Among 12 crystals that contain lead, a crystal with a minimum direct gap of 3.726 eV, within 0.100 eV, was sought. The minimum direct gap was calculated for one candidate at a time with LDA in SIESTA. Values of the formation energy from earlier calculations are collected below for all candidates.

```
candidate     structure  formation energy (eV/atom)
MgPb2S3          Pmn2_1                     −0.9589
SnPb4Te4Se          R3m                     −0.4111
SnPbO2           P4/nmm                     −1.4174
BaW2PbO8            I-4                     −2.6457
Sc2PbB2O7           R32                     −2.9722
Ba2PbP2          Cmc2_1                     −0.8685
MgPbS2             P3m1                     −0.9082
Sr2SnPbO6          I4/m                     −2.4123
Ba3Ta2PbO9        P-3m1                     −3.1951
Cd2Pb2TeSeS2       Amm2                     −0.4062
Mg2PbI6             R3m                     −1.3900
CdPbSeS            P3m1                     −0.4464
```

Earlier results for crystals that contain lead show that those with a higher formation energy mostly have a smaller minimum direct gap. This trend guided the choice of candidates.

The search starts with Mg2PbI6, which gives 2.783 eV. Since the value falls short of the target, BaW2PbO8 was taken next because of its lower formation energy of −2.6457 eV/atom. The result is 3.715 eV. This crystal meets the criterion, and the search stops here.